The lattice parameter c of InAuI4 (C2/m) as a function of pressure

We want to find the pressure at which the lattice parameter c of InAuI4 (C2/m) comes to 7.251 Å, to within 0.020 Å, and use MACE-MPA-0+D3(BJ) calculations in MACE for this purpose. Runs exist for 0, 1, 2, 3 and 4 GPa and for no other settings, so the question has to be answered on this grid.

A first calculation at 2 GPa yields 7.146 Å. Our current result is too low. We know from physics that pressure usually shortens the lattice parameters. This points to 0 GPa as the next setting, and the calculation gives 7.408 Å. The linear estimate from the last two runs is about 1.2 GPa. The nearest available setting is 1 GPa, and there the value is 7.254 Å. This result is close enough to the target of 7.251 Å, and the search stops after three runs.

For reference, the runs described in this section are gathered below, listed in the order in which they were performed.

```
pressure (GPa)  c (Å)
2               7.146
0               7.408
1               7.254
```